Task: among 16 crystals of three elements, find one with a mean nearest-neighbour distance of 2.942 Å, within 0.030 Å. Each candidate is calculated separately with SevenNet-0 in SevenNet 0.13.0.

Each candidate's mean atomic mass is given below. It does not need to be calculated:

```
candidate,mean atomic mass (u)
CaIrO3 (Cmcm),56.06
Hg2BiI (P3m1),184.26
NiCuRh (I4mm),75.05
HfMnW (Imma),139.09
MnCoB2 (Pmn2_1),33.87
Al2SeO2 (I4/mmm),32.99
Fe4BiP (P4mm),77.22
In3Ag5O4 (C2/m),78.98
InNiPd (P4/nmm),93.31
Si5Ge2Sn (R3m),50.55
ZrTiO4 (Pc),33.85
ScInN2 (P3m1),46.95
ZrSiO4 (Fmmm),30.55
Zn4SO3 (P-43m),42.70
Al5BAs6 (Pmm2),49.60
TiVN2 (P4/mmm),31.71
```

For crystals of three elements, the mean atomic mass and the mean nearest-neighbour distance mostly rise together in earlier results, with a higher mean atomic mass going with a larger mean nearest-neighbour distance. The choice below follows this.

As a first candidate, Fe4BiP gives 2.378 Å. Since the result is too low, we pick a crystal with a higher mean atomic mass, namely HfMnW (139.09 u), and get 2.700 Å. Too low. A higher mean atomic mass is needed, so Hg2BiI (184.26 u) is next, giving 2.947 Å. That is within the tolerance, so this crystal is the answer, found after three runs.